Among 10 crystals of space group P4/nmm that contain germanium, we look for one with a maximum atomic spin moment of 6.96 μB, within 0.20 μB. Each candidate is calculated in turn with PBE+U in VASP.

Earlier calculations give the volume per atom of each candidate:

```json
[
  {"candidate": "CdCo2GeO5", "volume per atom (Å³)": 12.34},
  {"candidate": "EuAu3Ge", "volume per atom (Å³)": 22.59},
  {"candidate": "Ni3GeO5", "volume per atom (Å³)": 11.19},
  {"candidate": "Na2VGeO5", "volume per atom (Å³)": 13.05},
  {"candidate": "MnCd2GeO5", "volume per atom (Å³)": 13.75},
  {"candidate": "GdAu3Ge", "volume per atom (Å³)": 21.07},
  {"candidate": "EuIr2SiGe", "volume per atom (Å³)": 18.36},
  {"candidate": "GdPt2SiGe", "volume per atom (Å³)": 18.38},
  {"candidate": "CrAg2GeO5", "volume per atom (Å³)": 13.57},
  {"candidate": "EuZn2GaGe", "volume per atom (Å³)": 20.28}
]
```

The choice of candidate follows a pattern seen earlier for crystals of space group P4/nmm that contain germanium. Where the volume per atom is larger, the maximum atomic spin moment is mostly larger as well.

The first candidate is EuZn2GaGe, with a maximum atomic spin moment of 6.72 μB. This is too low, so a crystal with a larger volume per atom is next: GdAu3Ge, with 21.07 Å³. It gives 6.94 μB. This crystal is therefore the one sought, and the search ends after two runs.